# Search among crystals of space group R-3m that contain selenium for a given mean nearest-neighbour distance

Problem: which of 11 crystals of space group R-3m that contain selenium has a mean nearest-neighbour distance of 2.8066 Å, within 0.0200 Å? The mean nearest-neighbour distance is calculated with PET-OMat-S+D3(BJ) in UPET, one candidate at a time. The following table lists the mean atomic mass of the candidates, which is known beforehand.

| candidate | mean atomic mass (u) |
|---|---|
| Sb2TeSe2 | 106 |
| MgGa2Se4 | 69 |
| P2Se3 | 60 |
| SrMgSe2 | 67 |
| Bi2Te2Se | 150 |
| MnBi2Te2Se2 | 127 |
| AlAgSe2 | 73 |
| Sb4Te5Se | 120 |
| As2Se3 | 77 |
| MgZnSe2 | 62 |
| MgAl2Se4 | 56 |

The choice is guided by earlier results for crystals of space group R-3m that contain selenium: in these, a higher mean atomic mass mostly comes with a larger mean nearest-neighbour distance.

The search begins with Sb4Te5Se, which gives 3.0148 Å.

Since the value exceeds the target, we move to a lower mean atomic mass and take Sb2TeSe2, whose mean atomic mass is 106 u. The result is 2.8820 Å.

Too high, so a lower mean atomic mass is chosen: As2Se3, at 77 u. Result: 2.6609 Å.

After three runs, the search stops here. The rule and the results so far place the mean atomic mass of the wanted crystal between 77 u and 106 u. No untried candidate has a mean atomic mass in that range. The closest value came from Sb2TeSe2, with 2.8820 Å.